To find the biaxial strain in the plane normal to [111] at which BaZrO3 (cubic perovskite) has an energy above the undeformed crystal of 2.7 meV/atom (within 0.5 meV/atom), I ran PBEsol calculations in the unnamed code. The set of possible settings is fixed: -2, -1.5, -1 and -0.5 %.

I started at -0.5 %, which gives 0.6 meV/atom. So far the value is too low. The next setting follows from the fact that the energy rises as the crystal is deformed further, which points to -1.5 %. Its result is 6.3 meV/atom. With the target between the values at -1.5 % and -0.5 %, the next setting is -1 %. The result there is 2.7 meV/atom. That meets the target within the tolerance, and the search ends there.